AlInS3 (R3c): band gap against biaxial strain in the (0001) plane

At what biaxial strain in the (0001) plane does the band gap of AlInS3 (R3c) reach 1.36 eV, within 0.02 eV? To be settled by PBEsol calculations in VASP. Only -1, 0, +1 and +2 % can be run, and nothing else is available.

At 0 % the result is 1.59 eV. Result above target, direction not yet known. A further run at +1 % gives 1.49 eV.

The last two runs, joined by a straight line, meet the target at roughly +2.3 %. Using +2 %, the nearest available, gives 1.37 eV. Inside the tolerance, so search finished. Total: three runs.

The table below gives every run, in the order carried out.

| strain (%) | band gap (eV) |
|---|---|
| 0 | 1.59 |
| 1 | 1.49 |
| 2 | 1.37 |